Goal: among 10 crystals that contain sulfur, find one with a mean nearest-neighbour distance of 2.391 Å, within 0.010 Å. Mean nearest-neighbour distance is calculated one candidate at a time with PBE+D3(BJ) in GPAW.

The table lists the known mean atomic mass of each candidate.

| candidate | structure | mean atomic mass (u) |
|---|---|---|
| PdSO | R3m | 51 |
| Ta2W2Se3S5 | Cm | 94 |
| WMoS4 | Pmma | 68 |
| V2WMoS8 | P3m1 | 53 |
| TiWMo2S8 | P3m1 | 57 |
| TaReTeS3 | P3m1 | 98 |
| In2SeS | P2_1/m | 85 |
| HfVSe3S | Pm | 83 |
| In6Se5S | Cm | 93 |
| SiGeSe2S2 | P2_1/m | 54 |

For crystals that contain sulfur, a higher mean atomic mass has mostly gone with a larger mean nearest-neighbour distance in earlier results. That trend steers the selection.

Run 1, TiWMo2S8: 2.405 Å. This is too high, so a crystal with a lower mean atomic mass comes next: V2WMoS8, whose mean atomic mass is 53 u. It gives 2.374 Å. From a linear estimate, the target lies at a mean atomic mass of about 55 u. SiGeSe2S2 has 54 u and yields 2.388 Å. This crystal meets the target within tolerance. The search stops here.